Calculations with PET-OMat-S, done in UPET 0.3.1, are used to find the biaxial strain in the (010) plane at which the density of SiSn (Fmmm) comes to 4.223 g/cm³, within a tolerance of 0.009 g/cm³. For reference, the available settings are -3.6, -2.4, -1.2 and 0 %, and no others.

At 0 %, the first calculation yields 4.166 g/cm³. The value so far is too low. Since stretching a crystal usually lowers its density, the next run moves to -1.2 %, which gives 4.228 g/cm³. This lies within the tolerance, so the search ends after two runs. For reference, interpolating the results gives about -1.10 % as the setting for exactly 4.223 g/cm³.